Which of the crystals that contain chlorine has the wanted elastic constant C13

This entry records a search among 14 crystals that contain chlorine for an elastic constant C13 of 27 GPa, within 1 GPa. I run PET-OMat-S in UPET 0.3.1 for one candidate at a time.

Below is the formation energy of each candidate, taken from earlier calculations.

```
candidate  structure  formation energy (eV/atom)
YTaP2Cl2        R-3m                      -0.652
Sr2SbCl         P3m1                      -1.600
CsK3Cl4         R-3m                      -2.097
KYBr2Cl2         R3m                      -2.123
Ca2SnPCl3     P4/mmm                      -1.644
Rb3BrCl2       P-3m1                      -1.954
Rb2Na2PCl       R-3m                      -0.669
Cd2SbCl         R-3m                      -0.340
CsLiCl2       P4/nmm                      -2.048
ScTaP2Cl2       R-3m                      -0.541
Cu2NCl          P3m1                       0.203
Zr2NCl         P-6m2                      -1.193
CdPb2Cl6       P-31m                      -1.281
KMoAsCl2       P-6m2                      -0.874
```

For crystals that contain chlorine, earlier results suggest that the elastic constant C13 is mostly higher when the formation energy is higher. I pick the next candidate with this in mind.

1. Starting with Sr2SbCl, I obtain an elastic constant C13 of 15 GPa.
2. Too low, so I move to a higher formation energy and pick KMoAsCl2 (-0.874 eV/atom). The result is 19 GPa.
3. To bring the value up I go to a higher formation energy: Cd2SbCl at -0.340 eV/atom gives 27 GPa.

This crystal meets the target within the tolerance, and I stopped after three runs.